### A target minimum direct gap among crystals that contain selenium

Which of 8 crystals that contain selenium has a minimum direct gap of 3.28 eV, within 0.08 eV? Calculations with LDA in GPAW 26.7.0, one candidate at a time, can find out. The atoms sit where a prior relaxation with r2SCAN placed them.

Already on hand for all candidates is the mean atomic mass, given below.

```
candidate	structure	mean atomic mass (u)
AgBSe2	I-42d	69.16
Ge6Te3Se2S	C2/m	84.05
SeO2	P2_12_12_1	36.99
CdSeO4	Pmn2_1	42.56
Cd5HgSeS5	Cm	83.49
Zn5Te4Se	Cm	91.63
ZnCdTeSe	Pmm2	96.09
Mg2CdSeS2	Cmc2_1	50.69
```

A useful pattern holds for crystals that contain selenium in earlier results: a higher mean atomic mass mostly comes with a smaller minimum direct gap.

The search starts with Cd5HgSeS5, which gives 0.44 eV.

Since the value is below the target, SeO2 follows, its mean atomic mass of 36.99 u being lower. It returns 3.33 eV.

This is the crystal the search was looking for, found after two runs.